Screening crystals of space group P4/mmm for a target transverse speed of sound

The search covers 14 crystals of space group P4/mmm and stops at one whose transverse speed of sound is 3.4 km/s, within 0.1 km/s. Calculations use PBEsol in VASP, one candidate per run. For all candidates, the mean atomic mass is known beforehand:

| candidate | mean atomic mass (u) |
|---|---|
| RbNaBr2 | 67 |
| Al5CuWMo | 60 |
| SrCaTi2O6 | 32 |
| WS2O | 66 |
| La2TeS | 109 |
| Na2HCl | 21 |
| LiTiO2 | 22 |
| Na2HF | 16 |
| TiTaGe2 | 94 |
| YAlAs2 | 66 |
| FeNiPd2 | 82 |
| Ca2TeS | 60 |
| Sn2Pb2TeSe2S | 121 |
| AgPt | 151 |

In crystals of space group P4/mmm, the transverse speed of sound is mostly lower when the mean atomic mass is higher, as earlier results show. The search uses this trend to pick candidates.

The first candidate is RbNaBr2, with a transverse speed of sound of 1.6 km/s.

Since the value is below the target, a crystal with a lower mean atomic mass is chosen next. This is Na2HF, at 16 u, and it gives 3.5 km/s.

The result is close enough to the target, and the search stops at this crystal.